The aim is to find, among 10 crystals that contain indium, one with a longitudinal speed of sound of 3.8 km/s (tolerance 0.1 km/s). Each candidate is calculated in turn with PBE in VASP.

Each candidate already has a calculated volume per atom from earlier work. These are the values:

```
candidate    structure  volume per atom (Å³)
Al2In2As3P        Pmm2                 25.57
In5AsP4           Imm2                 27.04
AlGaIn2Sb4        Pmm2                 33.24
LiInTeO           Pmm2                 22.04
Al2InP3           P3m1                 22.59
ScIn3O6             R3                 12.96
ScGa2InO6        P-3m1                 11.70
GaInN2          P4/mmm                 11.62
AlInS3             R32                 20.13
CsRbInAgCl6      F-43m                 29.79
```

Earlier results for crystals that contain indium show that those with a larger volume per atom mostly have a lower longitudinal speed of sound. That guides the choice here.

I started with Al2In2As3P. Result: 4.9 km/s. Too high, so next a crystal with a larger volume per atom: AlGaIn2Sb4 (33.24 Å³), which gives 3.8 km/s. This crystal meets the target within the tolerance. Total: two runs.